There are 12 point defects in crystals that contain sulfur to choose from. The aim is a maximum gap near the Fermi level of 1.405 eV, within 0.060 eV. Candidates are calculated one after the other with PBE in SIESTA. For each candidate, earlier calculations provide the change in volume per atom. The table collects these values.

| candidate | crystal structure | defect | change in volume (%) |
|---|---|---|---|
| NaLuS2 | R-3m | Bi-doped, cell of 28 atoms | 1.86 |
| CdS2 | Pa-3 | 6.25% Cl | 1.13 |
| Zr3HfS8 | Pm | Y-doped, cell of 24 atoms | 1.67 |
| Pb2SeS | P4/nmm | 12.5% P | -0.80 |
| MgCd4Se4S | Imm2 | 12.5% As | -0.14 |
| ZnS | R3m | Se-doped, cell of 32 atoms | 1.16 |
| BPS4 | I-4 | Ge-doped, cell of 30 atoms | 5.98 |
| Zn3P2S8 | P-4n2 | Al-doped, cell of 26 atoms | -0.01 |
| Zn2SeS | P-4m2 | Cl-doped, +3% biaxial strain in the (001) plane, cell of 32 atoms | 1.46 |
| ZnCd3Se2S2 | Pm | 8.33% In, +1.2% biaxial strain in the (001) plane | 0.84 |
| Mg2Zn3CdS6 | P3m1 | 16.7% P | 0.37 |
| Be3HgS4 | Cm | 8.33% Ga | 3.46 |

We use a rule from earlier results for point defects in crystals that contain sulfur. In these crystals, the maximum gap near the Fermi level mostly rises with the change in volume per atom. So a larger change in volume per atom points to a larger maximum gap near the Fermi level. CdS2 with 6.25% Cl is the first candidate. It gives a maximum gap near the Fermi level of 0.990 eV. This is below the target. A larger change in volume per atom should help. Bi-doped NaLuS2 has a change in volume per atom of 1.86 %, and its result is 2.545 eV. A linear estimate from the last two results points to a change in volume per atom of about 1.32 %. The closest remaining candidate is Cl-doped Zn2SeS, with 1.46 %. Its result is 1.401 eV. This crystal meets the target within the tolerance. No further candidates are needed.